The question is at which isotropic strain the volume per atom of ZnS (wurtzite) equals 18.04 Å³, to within 0.02 Å³. It is answered by r2SCAN calculations carried out in the unnamed code. Runs are available only at the following settings: -2.71, -2.62, -1.69, -1.24 and 0 %.

First run: setting −1.69 %, result 18.62 Å³.
As a stretched lattice has more volume per atom, a value that is too high indicates on which side to continue. The next run uses −2.71 % and yields 18.05 Å³.
The tolerance is met. No further runs are made.